# Reaching a target minimum direct gap in Mg2SiGeO6 (Cc) by varying the strain along [010] under uniaxial stress

The question addressed by these HSE06@PBE calculations in GPAW is at which strain along [010] under uniaxial stress the minimum direct gap of Mg2SiGeO6 (Cc) equals 5.565 eV, within a tolerance of 0.007 eV. Structural relaxation was carried out in advance with r2SCAN, and the values were calculated for those structures. Runs can be performed at 0, +1.2, +2.4 and +3.6 %, and at no settings in between.

At 0 %, the first calculation gives a value of 5.703 eV. The opening run sat at one end of the available settings, and the value it produced was too high. The remaining candidates all lie on one side, so +2.4 % comes next. Its result is 5.623 eV.

From the last two runs, a linear estimate puts the target at about +4.1 %. The closest setting available is +3.6 %, and there the result is 5.562 eV. This is within the tolerance of the target, so the search ends here.